Finding a suitable formation energy among crystals that contain barium

This search looked for a crystal among 12 crystals that contain barium with a formation energy of -1.9789 eV/atom, within 0.0700 eV/atom. The formation energy was computed one candidate at a time, with r2SCAN in VASP.

Earlier calculations had given the volume per atom for each candidate, as shown in the following table.

```
candidate            volume per atom (Å³)
BaHfTi2O6 (P4/mmm)                   11.8
Ba2NF (P-3m1)                        22.2
BaSrZr2O6 (I-42m)                    14.4
Ba2CuWO6 (I4/mmm)                    13.5
Ba4Ge2Te3Se4S (Pm)                   33.6
Ba2GeSe2S2 (P2_1/m)                  29.7
Ba2SrSO6 (Fm-3m)                     13.7
BaTi2SnO7 (Imma)                     12.5
BaPt4O8 (R-3m)                       16.3
BaSbO3 (C2/m)                        15.2
Ba2TaBiO6 (R-3)                      15.8
Ba2TiSiO6 (Fm-3m)                    11.7
```

Earlier results for crystals that contain barium showed that those with a larger volume per atom mostly had a higher formation energy, and this was used to guide the choice of candidates.

The search began with BaHfTi2O6. Its formation energy came out as -3.0061 eV/atom. This was too low, so a crystal with a larger volume per atom was chosen next: Ba2NF, whose volume per atom was 22.2 Å³. It gave -1.9999 eV/atom. This identified the crystal that had been sought, so no more candidates were checked.